Finding the share of Al replaced by Ga that gives AlTe (single layer) a target lattice parameter b

The question is at which share of Al replaced by Ga the lattice parameter b of AlTe (single layer) reaches 10.194 Å, within 0.008 Å. I answered it with r2SCAN calculations in VASP 6.6.1. Runs are only possible at 0, 25, 50, 75 and 100 %, so I'll stick to those.

First I tried 50 %. That gives 10.050 Å. That falls short of the target. With only one run the direction is unknown, so I checked 100 %, which gives 10.041 Å. That step went the wrong way, so I tried 25 %, on the other side. It gives 10.130 Å.

The last step helped but wasn't enough, so I went further to 0 %, which comes out at 10.198 Å. This is close enough to 10.194 Å, so no further runs were needed. For exactly 10.194 Å, interpolation between the runs gives about 1.5 %.